The question here is the strain along [1-100] under uniaxial stress at which WMoS4 (R3m) attains a band gap of 0.672 eV, within 0.008 eV, and it is answered by calculations with PBE+D3(BJ) in VASP 6.6.1. Runs could be performed at -1.5, 0, +1.5 and +3 % and at no other settings.

The search begins at 0 %, which gives 0.827 eV. A second run at +1.5 % is needed, because the value is too high and one run does not reveal which way to move. It gives 0.785 eV. The last step went the right way but not far enough, so the next run is at +3 %, further on. It gives 0.672 eV. The result falls within the tolerance, which concluded the search.